## Reaching a target volume per atom in CaZrO3 (cubic perovskite) by adjusting the pressure

The target is a volume per atom of 13.457 Å³ for CaZrO3 (cubic perovskite), with a tolerance of 0.020 Å³. Runs with PBEsol in VASP are made at different values of the pressure until it is met. Runs can be carried out at 0, 1.5, 3 and 4.5 GPa, and at no other setting.

The initial run is made at 0 GPa and gives 13.791 Å³. The value so far is too high. It is known that pressure lowers the volume per atom. The next run therefore uses 3 GPa, which gives 13.553 Å³. A linear estimate based on the two most recent runs gives about 4.2 GPa. The nearest setting available is 4.5 GPa, and the result there is 13.443 Å³. With this value the target is reached within the tolerance. The search is complete.